# A target density among crystals of space group I-4 that contain selenium

A density of 5.920 g/cm³, within 0.050 g/cm³, is the target for a search among 12 crystals of space group I-4 that contain selenium. Each candidate is calculated in turn with MACE-MPA-0+D3(BJ) in MACE.

The mean atomic mass is already known for each candidate and is listed below.

| candidate | mean atomic mass (u) |
|---|---|
| Al2CuAgSe4 | 67.66 |
| In2CuAgSe4 | 89.62 |
| LiIn2AgSe4 | 82.54 |
| LiGa2AgSe4 | 71.27 |
| In2CdSe4 | 93.99 |
| LiIn2CuSe4 | 77.00 |
| ZrHfTiSiSe8 | 81.45 |
| ZnAg2SiSe4 | 78.14 |
| LiIn2AuSe4 | 93.68 |
| GaInCdSe4 | 87.55 |
| Hg2SnSe4 | 119.40 |
| NaAl2AgSe4 | 62.59 |

Earlier results for crystals of space group I-4 that contain selenium show that those with a higher mean atomic mass mostly have a higher density. For crystals of space group I-4 that contain selenium, this is used to guide the choice. Calculation of the first candidate, LiIn2CuSe4, yields 5.162 g/cm³. As the last value lies below the target, LiIn2AuSe4, with a higher mean atomic mass of 93.68 u, follows. It yields 5.916 g/cm³. This result is close enough to 5.920 g/cm³, and the crystal is taken as the one sought. In total, two runs were made.